### Screening crystals that contain germanium for a target density

The goal is a crystal with a density of 8.69 g/cm³, within 0.20 g/cm³, from a pool of 12 crystals that contain germanium. Calculations with PET-MAD-S 1.6, run in UPET, check the candidates one by one.

The mean atomic mass of every candidate is already known and listed below.

| candidate | mean atomic mass (u) |
|---|---|
| Si2Ge3Pb (Imm2) | 80 |
| Ge4Te2SeS (Pmm2) | 82 |
| Rb2GeF6 (Fm-3m) | 40 |
| Cu2GeSe3 (Cc) | 73 |
| Cs2HgGeBr6 (P4/mmm) | 102 |
| GaAuGeTe4 (I-4) | 121 |
| GePb4C (Cm) | 152 |
| Si14GePb (P-42m) | 42 |
| Ti2ZnGeO6 (R3) | 33 |
| ZrSiGe2O8 (Cmm2) | 33 |
| PdPt7Si7Ge (P1) | 109 |
| Ti2GeSnC2 (P3m1) | 52 |

Among crystals that contain germanium, a higher mean atomic mass has mostly gone with a higher density in earlier results, and the search uses this to pick candidates.

Calculated first, Rb2GeF6 yields a density of 3.86 g/cm³.

Since the result is too low, the search turns to GaAuGeTe4, whose mean atomic mass is higher at 121 u. Its result is 6.47 g/cm³.

The value falls short, which calls for a higher mean atomic mass. Next comes GePb4C, with 152 u, and it yields 8.70 g/cm³.

This is the crystal the search was looking for, found after three runs.